Screening crystals of four elements for a target Debye temperature

The goal was to identify which of 12 crystals of four elements has a Debye temperature of 235 K to within 20 K. For this purpose, the Debye temperature was calculated with PBEsol in the unnamed plane-wave code, one candidate after another.

The known values of the mean atomic mass for the candidates are collected in the following table.

| candidate | mean atomic mass (u) |
|---|---|
| Si2Ge3SnN8 (Pm) | 36.06 |
| AlIn3Sb3As (R3m) | 101.46 |
| Sr2SiGeO6 (Fm-3m) | 37.19 |
| AlGa2As2N (P3m1) | 55.05 |
| LaY2Cu3O6 (C2/m) | 50.28 |
| Li2YSbSe4 (P2/m) | 67.55 |
| Sn2PbSe2S (P3m1) | 105.77 |
| Al4GeSb2Te (I-42m) | 68.96 |
| Al3NiCuRu (P4mm) | 50.71 |
| Ga4SbAs2P (R3m) | 72.68 |
| TiPtRuSi2 (I-4m2) | 80.04 |
| KBaV2O6 (Fm-3m) | 37.43 |

Among crystals of four elements, earlier results indicate that a higher mean atomic mass is mostly accompanied by a lower Debye temperature. This relation was used to select the next candidate.

For the first candidate, TiPtRuSi2, we obtain a Debye temperature of 381 K.

This is above the target, so we turned to a crystal with a higher mean atomic mass, namely AlIn3Sb3As (101.46 u), which gives 215 K.

The crystal thus meets the target of 235 K within the tolerance and is the one the search was aimed at.